What strain along [0001] under uniaxial stress gives BN (wurtzite) the density we want?

The question here is which strain along [0001] under uniaxial stress brings the density of BN (wurtzite) to 3.445 g/cm³, within 0.009 g/cm³. We answer it with PBEsol+D3(BJ) calculations in VASP. Only -3, -1.5, 0, +1.5 and +3 % are available as settings for the runs.

At 0 %, the first calculation comes out at 3.539 g/cm³.

The value so far is too high. Since stretching a crystal usually lowers its density, the next setting to try is +1.5 %, which gives 3.492 g/cm³.

A straight line through the last two runs reaches the target at about +3.0 %. The nearest available setting is +3 %, which gives 3.446 g/cm³.

This meets the target of 3.445 g/cm³ within the tolerance, so no further runs are needed. In all, the search took three runs.

The following table gathers the runs from start to finish, in the order they were made.

| strain (%) | density (g/cm³) |
|---|---|
| 0 | 3.539 |
| 1.5 | 3.492 |
| 3 | 3.446 |